### Band gap search among crystals that contain cadmium

Which of 13 crystals that contain cadmium has a band gap of 3.30 eV within 0.09 eV? Candidates calculated in turn with HSE06 using VASP 6.6.1. Relaxation was done separately, with LDA. Listed below: candidates and mean atomic mass (known beforehand).

```
candidate      structure  mean atomic mass (u)
MgZn3Cd2Se6         P31m                    77
MgCdS2              P3m1                    50
Mg2Zn3CdSe6         P31m                    69
Zn5CdS3O3           P3m1                    49
ZnCdTeSe             R3m                    96
Sc2CdS4             Aem2                    47
ZnCdTe2            P-4m2                   108
Mg2ZnCd2HgTe6         C2                   109
Mg3ZnCd4S8            Pm                    53
Zn2Cd2Te3Se          R3m                   102
Cd2TeSe             P3m1                   108
HgCdTe2            P-4m2                   142
Zn2Cd2TeSe3          R3m                    90
```

For crystals that contain cadmium, earlier results give a trend: where the mean atomic mass is higher, the band gap is mostly smaller. The choice of candidates follows this.

First candidate: ZnCdTeSe. Band gap: 1.09 eV. To bring the result up, Sc2CdS4 is calculated next, with a lower mean atomic mass of 47 u. It gives 3.25 eV. Accepted as the crystal looked for. Total: two runs.